The band gap of crystals of space group F-43m: a search for a target value

We have 11 crystals of space group F-43m. We want one with a band gap of 4.7 eV, give or take 0.2 eV. Each candidate is calculated in turn, using PBEsol in VASP. A note on structures. These were relaxed with PBE before the calculations here. The table below lists the mean atomic mass of each candidate. These values are already known.

```json
[
  {"candidate": "ZrSiO4", "mean atomic mass (u)": 30.55},
  {"candidate": "HfSiO4", "mean atomic mass (u)": 45.10},
  {"candidate": "SiSnS4", "mean atomic mass (u)": 45.84},
  {"candidate": "RbNaTiF6", "mean atomic mass (u)": 30.03},
  {"candidate": "MnAlNiSn", "mean atomic mass (u)": 64.83},
  {"candidate": "CsLiCrO4", "mean atomic mass (u)": 36.55},
  {"candidate": "SrTiNbSnO6", "mean atomic mass (u)": 44.31},
  {"candidate": "CsKTl2F6", "mean atomic mass (u)": 69.48},
  {"candidate": "SiSnSe4", "mean atomic mass (u)": 77.11},
  {"candidate": "NiPdRh4S8", "mean atomic mass (u)": 59.52},
  {"candidate": "TiSiO4", "mean atomic mass (u)": 23.32}
]
```

Here a rule from crystals of space group F-43m helps. As the mean atomic mass goes up, the band gap mostly goes down in these crystals. We choose accordingly.

We start with SiSnS4. The result is 0.0 eV.

Since the value is too low, a crystal with a lower mean atomic mass is chosen next. This is RbNaTiF6, with 30.03 u, and it gives 4.8 eV.

That is our crystal. In total we made two runs.